# Setting the Fermi velocity of TiSi (Cmmm) by varying the biaxial strain in the (001) plane

Using r2SCAN in the unnamed plane-wave code, we search for the biaxial strain in the (001) plane at which the Fermi velocity of TiSi (Cmmm) equals 4.3 ×10⁵ m/s, give or take 0.1 ×10⁵ m/s. Since calculations could be done at -1.5, 0, +1.5 and +3 % only, the question must be answered among these values.

The first run, at 0 %, gives 4.6 ×10⁵ m/s. The value is above the target. With only one point we cannot tell the direction, so we try +3 % as well, which gives 4.3 ×10⁵ m/s. The result is therefore acceptable and no further runs are needed.